This search sought the biaxial strain in the (001) plane giving YAl2 (cubic Laves) a volume per atom of 20.06 Å³, within 0.03 Å³. All runs used PBEsol with GPAW. Runs were possible only at 0, +0.5, +1 and +1.5 %.

The search started at 0 %, which gave 19.83 Å³.

The value so far was too low. Since stretching a crystal usually gives it more volume, the next run used +0.5 %, which gave 19.99 Å³.

The last step went the right way but not far enough, so the next run was at +1 %. It gave 20.15 Å³.

No available setting satisfied the tolerance. The two neighbouring runs, +0.5 % and +1 %, enclosed 20.06 Å³ between them. The nearer result belonged to +0.5 % (19.99 Å³), and linear interpolation indicated about +0.72 %.